**Finding the shear strain between [0001] and [1-100] that gives Ga6AsP5 (P3m1) the band gap we want**

We want the shear strain between [0001] and [1-100] at which the band gap of Ga6AsP5 (P3m1) reaches 2.492 eV, within 0.008 eV, and we find it with PBE0@PBE calculations in GPAW 26.7.0. Before these calculations, we relax the crystal structures with a different method, r2SCAN. The settings we can actually compute are 0, +2.25, +4.5 and +6.75 %, and that is the full list.

The first run, at +4.5 %, gives 2.416 eV.

That is too low, and one run doesn't tell us which way to go, so we try +6.75 % next, which gives 2.293 eV.

We take a linear estimate through the last two runs: about +3.1 %. The nearest available setting, +2.25 %, gives 2.497 eV.

This one lands close enough to 2.492 eV, inside the tolerance, and the search ends.